This entry tracks the search for the pressure that brings the volume per atom of Te2C (Pa-3) to 35.248 Å³, within 0.400 Å³, using rVV10 calculations in VASP. Keep in mind that results exist only at 0, 1.5, 3 and 6 GPa.

We start at 6 GPa, which gives 26.682 Å³.

The value so far is too low. Since pressure lowers the volume per atom, the next setting to try is 1.5 GPa, which gives 31.505 Å³.

Right direction, too small a step. A run further along, at 0 GPa, comes out at 34.974 Å³.

It is within the tolerance, so the search is done after three runs.